For CdO (rock salt), the biaxial strain in the (001) plane is sought at which the in-plane stress equals 2.357 GPa within a tolerance of 0.500 GPa. The calculations are done with revTPSS in VASP 6.6.1. Only the settings -2, -1, +1 and +2 % are available for the runs.

The search begins at -2 %, where the result is -5.381 GPa.
The current value is too low. It is known that more stretching needs more tensile stress, so the search continues with +1 %, which yields 2.135 GPa.
This lies within the tolerance of the target value, and no further runs are needed.